Objective: one of 12 films that contain tellurium with a surface energy of 0.239 J/m², to within 0.010 J/m². Method: PET-OMat-S in UPET 0.3.1, one candidate per run. Previously calculated mean nearest-neighbour distances for all candidates are as follows.

```
candidate         crystal structure    film  mean nearest-neighbour distance (Å)
ZrWTe8(100)                    P422   6.6 Å                                 2.86
ZnNiTe2(10-10)                P-3m1  14.6 Å                                 2.65
Ga2In2Te5S(010)                  Cm   8.3 Å                                 2.58
MnNiTe2(11-20)                 R-3m   3.8 Å                                 2.53
ScCuTe2(11-20)                 P3m1   6.4 Å                                 2.65
SnPb3Te2Se2(100)               C2/m   7.2 Å                                 2.98
Mn3Cd2Te5(11-20)                R3m   9.0 Å                                 2.73
Pb6Te2SeS3(110)                P2/m  11.5 Å                                 2.87
MgCd3Te4(11-20)                 R3m   9.2 Å                                 2.80
FeTeS(100)                   Pmn2_1   5.4 Å                                 2.23
PtTeS(11-20)                   P3m1   3.8 Å                                 2.35
In2TeC(11-20)                   R3m   5.9 Å                                 2.35
```

Among films that contain tellurium, previous calculations indicate that those with a larger mean nearest-neighbour distance mostly have a lower surface energy, which is used to select the next candidate.

1. The search starts with MnNiTe2(11-20): 0.372 J/m².
2. Since the result is too high, the next candidate has a larger mean nearest-neighbour distance. Mn3Cd2Te5(11-20), with 2.73 Å, gives 0.245 J/m².

With this result, the crystal matching the target of 0.239 J/m² is found.